Films with (101) faces: screening by work function

Among 14 films with (101) faces, one is sought whose work function equals 4.34 eV to within 0.08 eV. Candidates are calculated in turn with PBE, using VASP. Listed below is the mean nearest-neighbour distance of each candidate, as found in earlier calculations.

| candidate | crystal structure | film | mean nearest-neighbour distance (Å) |
|---|---|---|---|
| In2Ag(101) | I4/mcm | 11.2 Å | 2.92 |
| KNi2S2(101) | I4/mmm | 3.7 Å | 2.35 |
| CoNiSi4(101) | P4/mmm | 9.3 Å | 2.31 |
| TiSb2(101) | I4/mcm | 6.6 Å | 2.79 |
| Cu4SeO3(101) | – | 10 Å, Se at the surface | 1.98 |
| CuO(101) | – | 10 Å, O at the surface | 1.90 |
| SrCo2As2(101) | I4/mmm | 7.4 Å | 2.45 |
| CrSb2(101) | I4/mcm | 4.3 Å | 2.93 |
| FeNi(101) | P4/mmm | 6.2 Å | 2.48 |
| SrCa(101) | P4/mmm | 13.4 Å | 3.97 |
| Pd3Pt5Rh2(101) | – | 11 Å, Rh at the surface | 2.75 |
| Zr2Ni(101) | I4/mcm | 8.2 Å | 2.62 |
| LaMn2Ge2(101) | I4/mmm | 11.4 Å | 2.56 |
| Co2B(101) | I4/mcm | 4.8 Å | 2.06 |

For films with (101) faces, previous results indicate that the work function is mostly smaller where the mean nearest-neighbour distance is larger. The choice of the next candidate is based on this trend. For Pd3Pt5Rh2(101), the first candidate, the calculation yields 5.43 eV. A larger mean nearest-neighbour distance is called for, as the last value was too high. For SrCa(101), with a mean nearest-neighbour distance of 3.97 Å, the calculation gives 2.68 eV. Being too low, this result points to a crystal with a smaller mean nearest-neighbour distance. The choice falls on TiSb2(101) (2.79 Å), which yields 4.35 eV. The target is reached by TiSb2(101), with 4.35 eV. A total of three runs was needed.